For TiV4Si3 (I4/mcm), the biaxial strain in the (001) plane is adjusted until the in-plane stress comes to 6.21 GPa, within 1.00 GPa. The in-plane stress is calculated with PBE in the unnamed code. Runs are available only at -3, -1.5, +1.5 and +3 %.

The search starts at +3 %. The result is 10.90 GPa. So far the result is too high. Because more stretching needs more tensile stress, the search moved to -1.5 %. That run gave -6.25 GPa.

The last two runs, joined by a straight line, point to about +1.8 %. The next run is at +1.5 %, the nearest setting. It gives 5.77 GPa. No further runs are needed. The tolerance is met.

Each run described above appears in the table below. The order is the order of computation.

| strain (%) | in-plane stress (GPa) |
|---|---|
| 3 | 10.90 |
| -1.5 | -6.25 |
| 1.5 | 5.77 |